At which biaxial strain in the (001) plane does PdSeS (Pca2_1) attain a density of 5.78 g/cm³, to within 0.01 g/cm³? This was determined from rVV10 calculations performed with the unnamed code. Calculations are available only at the following settings: -1.5, -0.75, 0, +0.75 and +1.5 %.

An initial calculation at 0 % yields 5.65 g/cm³. Because stretching a crystal usually lowers its density, a value that is too low indicates on which side the target lies. The next run was therefore made at −0.75 % and yielded 5.71 g/cm³. A straight line through the last two runs reaches the target at about −1.63 %. The nearest available setting, −1.5 %, gives 5.78 g/cm³. The result is within the tolerance, so no further runs were required.